Among 11 crystals that contain sulfur, a crystal with a bulk modulus of 75.43 GPa (tolerance 2.00 GPa) is sought. Candidates are calculated one after the other with PET-OMAD-S using UPET 0.3.1.

Earlier calculations have given the volume per atom for every candidate. These values are collected below.

```
candidate,structure,volume per atom (Å³)
Mg2Zn3CdSe5S,P3m1,23.951
Cu3AgGe2S6,P1,18.784
KHgS,C2/m,27.405
LaPbS2,P4/mmm,25.123
Al3GaAg4S8,C2,20.748
Pt4Te3S,I-42m,24.156
Mg2HgSe2S,Cmc2_1,25.744
Hg5Se2S3,I-4m2,26.680
Pb2SeS,P4/mmm,27.112
AlGaAg2Se2S2,P-4,22.429
SrCa3S,Pm-3m,35.852
```

The choice is guided by earlier results for crystals that contain sulfur, in which the bulk modulus is mostly lower where the volume per atom is larger. For Mg2Zn3CdSe5S, the first candidate, a bulk modulus of 54.41 GPa is calculated. The value falls short of the target. Next, Cu3AgGe2S6 is chosen for its smaller volume per atom (18.784 Å³), and 77.20 GPa is obtained. The search is ended here, since this crystal is the one sought. It was found after two runs.